The search looks among 10 crystals that contain indium for one with an effective electron mass of 0.412 mₑ, to within 0.030 mₑ. Candidates are calculated one after the other with r2SCAN+rVV10 in VASP 6.6.1. The geometries come from an earlier relaxation with PBEsol.

Earlier calculations give the band gap of each candidate, as listed below.

| candidate | structure | band gap (eV) |
|---|---|---|
| Sc2GaInS6 | Cm | 1.8 |
| RbInH4 | I-4m2 | 3.8 |
| AlIn3SbAs3 | Pmm2 | 0.4 |
| SrLaInO4 | I4mm | 3.3 |
| In4AsP3 | P3m1 | 0.8 |
| ScInO3 | Cc | 3.0 |
| ZnAlInO4 | R3m | 2.4 |
| AlInAg2Te4 | I-4 | 1.1 |
| Y2Ga3InN6 | P31m | 1.3 |
| AlIn2Sb2P | Imm2 | 0.5 |

The choice is guided by a trend seen in earlier results for crystals that contain indium: those with a larger band gap mostly show a larger effective electron mass.

First, ZnAlInO4 is calculated. Its effective electron mass is 0.280 mₑ. To bring the value up, a crystal with a larger band gap is chosen: SrLaInO4, at 3.3 eV. It gives 0.694 mₑ. A straight line through the last two results puts the target at a band gap of about 2.7 eV. Among the crystals left, ScInO3 comes nearest, at 3.0 eV, and gives 0.395 mₑ. This is the crystal the search was looking for, found after three runs.